The problem is to find the share of Rb replaced by Cs at which the lattice parameter a of RbAsO2 (Pbcm) reaches 7.4760 Å, within 0.0200 Å. Calculations with PBEsol in Quantum ESPRESSO 7.5 are used to answer it. Only the settings 0, 25, 50, 75 and 100 % may be used for runs. Intermediate values are not accessible.

We begin at 50 %, which yields 7.5674 Å. The result lies above the target. To learn in which direction to move, we make a second run at 0 % and obtain 7.3773 Å. A linear estimate from the last two results places the target near 26 %. We therefore run at 25 %, the nearest setting available, and obtain 7.4778 Å. This value is close enough to 7.4760 Å, and the search is complete after three runs.